Volume per atom of GeSn (I-4m2) and the strain along [110] under uniaxial stress required for a given value

At what strain along [110] under uniaxial stress does the volume per atom of GeSn (I-4m2) reach 23.511 Å³, within 0.020 Å³? Calculations with PET-MAD-S 1.6 in UPET 0.3.1 are used to answer this. Calculations are available at the following settings only: -1, 0, +1 and +2 %.

At 0 %, the starting point, the result is 23.386 Å³. It is known that stretching a crystal usually gives it more volume. With the current value too low, the appropriate next setting is therefore +1 %, giving 23.499 Å³. That result lies within the tolerance, and the search is complete.